Which of the crystals of four elements has the wanted volume per atom

We search 10 crystals of four elements for a volume per atom of 14.54 Å³, within 0.80 Å³, calculating one candidate at a time with PBEsol in VASP. The following list gives the known mean atomic mass for all candidates.

| candidate | structure | mean atomic mass (u) |
|---|---|---|
| Zr3Ti3Al2Ni | Amm2 | 58.88 |
| HfTi2Ni2Si3 | Pm | 59.48 |
| Ca3CrReSe7 | I4mm | 75.94 |
| Cs4IClF2 | P4/mnc | 91.50 |
| ScNbBr2N2 | P-6m2 | 54.28 |
| LiTi2AlO6 | Pmm2 | 22.57 |
| InCuSi2O6 | C2/c | 33.05 |
| GaInBiP | Pmm2 | 106.12 |
| ZrTaCN | R3m | 74.55 |
| Cd3HgTe3S | P3m1 | 119.08 |

Among crystals of four elements, a higher mean atomic mass has mostly gone together with a larger volume per atom in earlier results. This trend, which we apply only within crystals of four elements, guides our choice. The first candidate is Cd3HgTe3S, whose volume per atom comes out at 31.89 Å³. The value is too high. A lower mean atomic mass should help, so we take Zr3Ti3Al2Ni, whose mean atomic mass is 58.88 u, and obtain 17.78 Å³. A straight line through the last two results puts the target at a mean atomic mass of about 45.06 u. Of the candidates left, ScNbBr2N2 comes nearest with 54.28 u, and it gives 17.84 Å³. With ScNbBr2N2, the value moved away from the target instead of towards it, which shows that the mean atomic mass is not the only factor. We continue the search. Since the result is above the target, we turn to a crystal with a lower mean atomic mass, namely InCuSi2O6 (33.05 u). It gives 14.35 Å³. This crystal satisfies the target of 14.54 Å³, which ends the search.